The aim of this numerical experiment is to find the biaxial strain in the (0001) plane at which the volume per atom of In2AsP (P3m1) reaches 27.650 Å³, within 0.060 Å³, using PET-OMat-S calculations in UPET. Within the present set of calculations, the setting can take only the values -1, 0, +1 and +2 %, and values in between are not accessible.

A first calculation at 0 % gives a value of 28.035 Å³.

As the current result is too high and stretching a crystal usually gives it more volume, the search continues on the side this indicates, with −1 %. That run gives 27.613 Å³.

With this value inside the tolerance, the search is complete after two runs.

Interpolation between the results places the exact value of 27.650 Å³ at about −0.91 %.